The target is a mean nearest-neighbour distance of 2.396 Å for AlAgS2 (P3m1). A deviation of up to 0.003 Å is acceptable. We change the biaxial strain in the (0001) plane and calculate with r2SCAN in the unnamed plane-wave code. Only the following settings can be chosen for a run: -3, -1.5, 0, +1.5 and +3 %.

Our starting point is 0 %. There the calculation gives 2.412 Å. The current value is too high. Here the physics helps, since stretching a crystal usually moves its atoms apart. The next setting is therefore -3 %. It gives 2.384 Å.

Draw a straight line through the last two runs. It reaches the target at about -1.7 %. The nearest available setting is -1.5 %, which gives 2.398 Å. The result is close enough to the target of 2.396 Å. We can stop the search now.